### Finding the biaxial strain in the (0001) plane for a set mean nearest-neighbour distance in LaYAl2O6 (R32)

The task is to find the biaxial strain in the (0001) plane that brings the mean nearest-neighbour distance of LaYAl2O6 (R32) to 2.0360 Å, within 0.0030 Å. Each run uses MACE-MPA-0 in MACE. Runs are possible at -2.4, -1.2, 0, +1.2 and +2.4 % only.

Starting at −1.2 %, the calculation gives 1.9910 Å. The current value is too low. It is known that stretching a crystal usually moves its atoms apart. This points the search to 0 %, and the run there gives 2.0049 Å. The last two runs, joined by a straight line, point to about +2.7 %. The search takes +2.4 %, the nearest available, and obtains 2.0342 Å. With this result inside the tolerance, the search concludes after three runs.